# Searching for a wanted shear modulus across crystals that contain oxygen

The task is to pick, from 10 crystals that contain oxygen, a crystal whose shear modulus is 92.2 GPa, give or take 3.0 GPa. Each candidate is calculated in turn with SevenNet-0+D3(BJ), using SevenNet. The table below lists the volume per atom of each candidate, known from earlier calculations.

| candidate | volume per atom (Å³) |
|---|---|
| HfSnPb2O6 (C2/m) | 13.8 |
| Hg3PBrO4 (P2_13) | 16.9 |
| Zr3Hf2O10 (R-3m) | 11.0 |
| Ba3Ti2SnO9 (Cmm2) | 13.6 |
| Ba3ZrSn2O9 (P-3m1) | 14.7 |
| Ba2HfPbO6 (P4/mmm) | 15.3 |
| Hf2SiSnO8 (Imm2) | 11.3 |
| LaY2ScO6 (R3) | 14.6 |
| Ti2Si3SnO12 (P1) | 15.4 |
| AlGaCu2O4 (C2/m) | 10.5 |

Earlier results for crystals that contain oxygen show that those with a larger volume per atom mostly have a lower shear modulus. We can use this to guide our choice among the candidates.

The first candidate is LaY2ScO6. Its shear modulus comes out as 52.0 GPa.

Since the value is too low, a crystal with a smaller volume per atom is chosen next. This is Hf2SiSnO8, with 11.3 Å³, and it gives 91.3 GPa.

This lies close enough to 92.2 GPa, so the search ends with this crystal after two runs.